## Finding the biaxial strain in the (10-10) plane that gives Ga2O3 (R-3c) the wanted volume per atom

Goal: a volume per atom of 9.51 Å³ for Ga2O3 (R-3c), within 0.02 Å³, by tuning the biaxial strain in the (10-10) plane. Calculations: r2SCAN in the unnamed code. Runs are possible at -3.6, -2.4, -1.2 and 0 % and at no other setting.

At 0 % the result is 9.64 Å³.

So far the result is too high. I know that stretching a crystal usually gives it more volume, so the next setting to try was -1.2 %. It gave 9.51 Å³.

Close enough to 9.51 Å³. Search done.